The goal is a mean nearest-neighbour distance of 2.493 Å, with a tolerance of 0.030 Å, among 11 crystals that contain indium. We work through them one by one with PBEsol calculations in VASP 6.6.1.

The mean atomic mass of every candidate is known in advance, so here it is.

```
candidate     structure  mean atomic mass (u)
InAg             P4/mmm                111.34
Al3In2BN6            P1                 33.79
In4As2PN            R3m                 81.76
YSc2In3N6            Cm                 50.61
InCuPb2          P4/mmm                148.19
In4SbN3            Pmm2                 77.88
YSc3InN5           Imm2                 40.86
Sc2GaIn2N5          R3m                 45.93
AlGa3InAs5         Imm2                 72.56
La2InSi2Pb         Imm2                109.33
AlGaIn2As2P2       Cmm2                 67.27
```

Among crystals that contain indium, a higher mean atomic mass has mostly gone with a larger mean nearest-neighbour distance in earlier results, so we can use the mean atomic mass as a guide.

The first candidate is InAg, which gives 3.016 Å. Since that's too high, we look for a lower mean atomic mass. For AlGaIn2As2P2 the mean atomic mass is 67.27 u, and the result is 2.450 Å. If we draw a straight line through the last two points, the target sits at a mean atomic mass near 70.62 u. The closest remaining candidate is AlGa3InAs5, at 72.56 u, which gives 2.476 Å. This result falls within the tolerance, which makes this crystal the one being looked for.